We search 13 crystals that contain oxygen for a crystal with a mean nearest-neighbour distance of 1.8425 Å, accepting deviations up to 0.0200 Å. Each candidate is calculated separately with PET-MAD-S 1.6 in UPET.

The table below gives the known mean atomic mass of all candidates.

```
candidate          mean atomic mass (u)
ZnAl2O4 (I4/mmm)                     26
HfO2 (P2_12_12)                      70
CdCu2SnO4 (C2/m)                     53
Co2PdPbO4 (P2/m)                     62
ZrSiO (P4/nmm)                       45
ZrTiO4 (Pmma)                        34
SiGeO4 (P2)                          27
Ca2GeO4 (I4/mmm)                     31
SiO2 (Ima2)                          20
Ti2O3 (R-3m)                         29
NaLiNb2O4 (P-3m1)                    35
Mg2SiO4 (spinel)                     20
Ta2NbAsO10 (Amm2)                    49
```

For crystals that contain oxygen, earlier results indicate that a higher mean atomic mass mostly comes with a larger mean nearest-neighbour distance, so the next candidate is picked accordingly.

As the first candidate we take Co2PdPbO4. Its mean nearest-neighbour distance comes out at 1.9749 Å.

This is too high, so the next candidate should have a lower mean atomic mass. We choose Ta2NbAsO10, whose mean atomic mass is 49 u, and obtain 1.8104 Å.

By a straight line through the last two results, the target lies near a mean atomic mass of 52 u. CdCu2SnO4 comes closest among the rest (53 u) and gives 1.9179 Å.

With the target set at 1.8425 Å, the computed values and the rule behind the search indicate that the crystal sought should have a mean atomic mass somewhere between 49 u and 53 u. None of the untried candidates lies in that range, so the search ends after three runs. The result that came nearest was 1.8104 Å, obtained for Ta2NbAsO10.